### Tuning the volume per atom of Ti3Co3Si2Ge (P-6) by share of Co replaced by Ni

This search looks for the share of Co replaced by Ni that gives Ti3Co3Si2Ge (P-6) a volume per atom of 13.32 Å³, with a tolerance of 0.01 Å³. All runs use MACE-MPA-0 in MACE. The available settings are limited to 0, 33.3, 66.7 and 100 %.

A first calculation at 100 % yields 13.45 Å³. With the extreme setting, the first result was too high. The search therefore continued on the one remaining side with 33.3 %, which gave 13.32 Å³. The target of 13.32 Å³ is met within the tolerance, and the search is complete.